For MnBi2S4 (single layer), the biaxial strain in its plane is varied until the calculated electron affinity equals 4.602 eV within 0.005 eV. All runs use AM05 in SIESTA. Before these calculations, the structures had been relaxed with PBEsol. Calculations are available only at the settings -1, -0.5, 0, +0.5 and +1 %.

A first calculation at 0 % gives a value of 4.514 eV.
The first result falls short of the target. To learn which way the value changes, a second run is made at -0.5 %, and it yields 4.512 eV.
Because the last step increased the distance to the target, the direction is reversed, and the run at +0.5 % gives 4.532 eV.
A further step in the same direction is needed, as the target was not yet reached. At +1 %, the result is 4.603 eV.
The result falls within the tolerance, which ends the search after four runs.